Among 13 crystals that contain indium, we seek one with a band gap of 0.836 eV ± 0.100 eV, computing candidates in turn with r2SCAN using GPAW. Geometries come from an earlier relaxation with PBEsol. For guidance, the mean atomic mass of each candidate is listed:

\begin{tabular}{lrr}
\hline
candidate & structure & mean atomic mass (u) \\
\hline
GaIn2P3 & I-4m2 & 65 \\
Al3InN4 & P-43m & 31 \\
Al5InAs6 & P3m1 & 58 \\
InB5As6 & Cm & 52 \\
KInP2S7 & C2 & 40 \\
AlInO3 & R-3c & 38 \\
Al3GaInAs5 & Cm & 64 \\
In4Ni7Au & P-6m2 & 89 \\
In2HgTe4 & I-4 & 134 \\
InAuSb2 & P3m1 & 139 \\
Ga5In3P8 & Pm & 59 \\
GaIn5As2P4 & P1 & 76 \\
YInO3 & R3c & 50 \\
\hline
\end{tabular}

For crystals that contain indium, earlier results link a higher mean atomic mass mostly to a smaller band gap. This guides the selection. The first candidate, Ga5In3P8, gives 1.550 eV. Too high. A higher mean atomic mass is needed, so In4Ni7Au (mean atomic mass 89 u) is calculated, giving 0.000 eV. Joining the last two results by a straight line gives a mean atomic mass of about 73 u for the target. GaIn5As2P4, with 76 u, is nearest and gives 0.908 eV. GaIn5As2P4 meets the target with 0.908 eV, after three runs.